# Finding a crystal with a specified ionisation energy among films with (11-20) faces

The question is which of 12 films with (11-20) faces has an ionisation energy of 3.05 eV, within 0.08 eV. The ionisation energy is calculated for one candidate at a time with PBE in CP2K. The structures used were not relaxed with the present method but had been relaxed earlier with r2SCAN. From earlier calculations, band gap is available for every candidate and is given in the table below.

| candidate | crystal structure | film | band gap (eV) |
|---|---|---|---|
| CdPbSeS(11-20) | P3m1 | 6.1 Å | 1.13 |
| Ga4SbAsP2(11-20) | R3m | 8.1 Å | 1.02 |
| SrAgAs(11-20) | P6_3/mmc | 4.4 Å | 0.64 |
| Al3AsPN(11-20) | P3m1 | 7.3 Å | 1.36 |
| Rb2PdC2(11-20) | P-3m1 | 8.0 Å | 0.73 |
| Y2ScAlO6(11-20) | P-6m2 | 7.1 Å | 3.22 |
| BaNa2S2(11-20) | P-3m1 | 9.1 Å | 2.40 |
| Si2GeSn(11-20) | P3m1 | 8.2 Å, H-capped | 1.46 |
| Na2PdC2(11-20) | P-3m1 | 8.9 Å | 0.63 |
| LiNbO2(11-20) | P6_3/mmc | 7.2 Å | 0.41 |
| GaInSb2(11-20) | R3m | 4.5 Å | 1.06 |
| KYS2(11-20) | R-3m | 6.1 Å | 1.78 |

Among films with (11-20) faces, band gap and ionisation energy mostly rise together according to earlier results. This trend was used to pick the next candidate. BaNa2S2(11-20) was calculated first and gives 4.34 eV. Too high a value is obtained, so the search moves to a smaller band gap. CdPbSeS(11-20), at 1.13 eV, gives 4.86 eV. The rule of thumb fails for CdPbSeS(11-20), whose result is further from the target. This shows that band gap is not the whole story, and the search continues. As the result is above the target, LiNbO2(11-20) was chosen next for its smaller band gap (0.41 eV). This gives 3.04 eV. The search therefore stops here, since this is the crystal that was sought.